## Screening crystals that contain carbon for a target elastic constant C11

The question is which of 12 crystals that contain carbon has an elastic constant C11 of 314.58 GPa, within 10.00 GPa. The elastic constant C11 is calculated with PET-MAD-S 1.6+D3(BJ) in UPET 0.3.1, one candidate at a time.

The volume per atom of every candidate is available from previous calculations, listed below.

| candidate | structure | volume per atom (Å³) |
|---|---|---|
| GePbC2 | P-4m2 | 14.91 |
| In2CS | P3m1 | 20.62 |
| SiSnC2 | R3m | 13.05 |
| ZrSiC2 | R3m | 13.26 |
| SnC | zinc blende | 15.94 |
| Al2CS | R3m | 15.13 |
| Al2CS | P3m1 | 15.16 |
| Si4GeC5 | I-4m2 | 10.55 |
| TiSiC2 | R3m | 11.54 |
| TiSiC2 | P6_3mc | 11.61 |
| SiC | zinc blende | 10.24 |
| Si3C3N8 | R-3m | 6.78 |

Looking at earlier results for crystals that contain carbon, the ones with a larger volume per atom mostly show a lower elastic constant C11, so the volume per atom serves as a guide in the choice.

The first candidate is In2CS, and its elastic constant C11 comes out at 145.90 GPa. To bring the value up, the next candidate needs a smaller volume per atom. That is SnC, with 15.94 Å³, which gives 206.11 GPa. A linear estimate from the last two results suggests a volume per atom of about 7.51 Å³. Among those left, Si3C3N8 is closest with 6.78 Å³. Its result is 603.27 GPa. Fitting a straight line to the last two results gives a volume per atom of about 13.44 Å³. The remaining candidate closest to that is ZrSiC2 (13.26 Å³), and it comes out at 277.60 GPa. Drawing a straight line through the last two points, the target sits near a volume per atom of 12.52 Å³. The closest remaining crystal is SiSnC2, at 13.05 Å³, which gives 350.17 GPa. Result after five runs: no crystal found. What we computed and the rule behind the search both point to a volume per atom between 13.05 Å³ and 13.26 Å³ for the crystal we are after. Every untried candidate falls outside that range. The closest was SiSnC2, at 350.17 GPa.